At which biaxial strain in the (001) plane does the mean nearest-neighbour distance of FeNi (P4/mmm) come to 2.435 Å? We accept results within 0.006 Å. The calculations use r2SCAN in VASP. Only the following settings are possible for the runs: -4.5, -3, -1.5 and 0 %.

The first run is at −4.5 %. It gives 2.394 Å. The result was too low, so the setting had to change. From physics, stretching a crystal usually moves its atoms apart. This points to −3 %, which gave 2.432 Å. That is close enough to the target of 2.435 Å. The search stops here.